At which thickness of a film with (111) faces does the mean nearest-neighbour distance of Au (fcc) reach 2.918 Å, within 0.002 Å? Calculations with CHGNet 0.3.0 in the chgnet package are used to answer this question. Calculations are available only at the following settings: 7.2, 12, 16.8 and 21.6 Å.

An initial run is made at 7.2 Å, and it gives 2.883 Å. Since the first run already used an extreme setting and its result came out too low, there was no choice about the direction of the next step. That step was 16.8 Å, with a result of 2.910 Å.

The change was in the right sense but too small, and the search proceeds further, to 21.6 Å, where the result is 2.919 Å. This meets the target within the tolerance, and three runs were needed in all.